Adjusting the density of In4SbAsP2 (Pm) by varying the share of In replaced by Al

We look for the share of In replaced by Al that brings the density of In4SbAsP2 (Pm) to 4.87 g/cm³ within 0.09 g/cm³, calculating with PET-OMat-S+D3(BJ) in UPET 0.3.1. We can perform runs at 0, 25, 50, 75 and 100 %, but at no other settings.

A first calculation at 0 % returns 5.21 g/cm³. The value obtained at the extreme setting used first is too high. This leaves only the settings on one side to be examined, beginning with 25 %, for which the calculation gives 4.85 g/cm³. With this the target of 4.87 g/cm³ is met within the tolerance, and the search is complete.